The search covers 16 crystals of four elements, looking for a band gap of 3.214 eV with a tolerance of 0.200 eV. Each candidate is calculated separately with HSE06@PBE in GPAW. The crystal structures had been relaxed beforehand with r2SCAN.

The search can draw on the mean atomic mass, which is known for every candidate:

```
candidate            mean atomic mass (u)
MgZnCd4Te6 (Cm)                     108.7
Al2Ga3InN6 (P31m)                    38.5
Na2ZnSiO4 (Pc)                       25.4
Rb2KAsCl6 (Fm-3m)                    49.8
LuYAl2O6 (P-3m1)                     41.4
SrGaSnH (P3m1)                       69.3
CsLuCdSe3 (Cmcm)                    109.5
Sr2TaBiO6 (Amm2)                     66.1
Zn5CdW2N8 (P1)                       57.4
CsRb3As4O8 (Pm)                      51.1
Ba3HfSn2O9 (P4/mmm)                  64.8
Ba3SrHf2O8 (Amm2)                    70.3
Ge2PbTe2Se (Cm)                     114.4
NaLaSn2O6 (I-42m)                    49.5
BaGaGeH (P3m1)                       70.2
Zn4TeSe2S (Cm)                       72.4
```

For crystals of four elements, earlier results link a higher mean atomic mass with a smaller band gap in most cases, which indicates where to look next. The first candidate is Zn5CdW2N8, with a band gap of 3.454 eV. The value is too high, which points to a higher mean atomic mass. The next candidate, Ba3HfSn2O9 at 64.8 u, gives 3.137 eV. This is the crystal that matches 3.214 eV, found after two runs.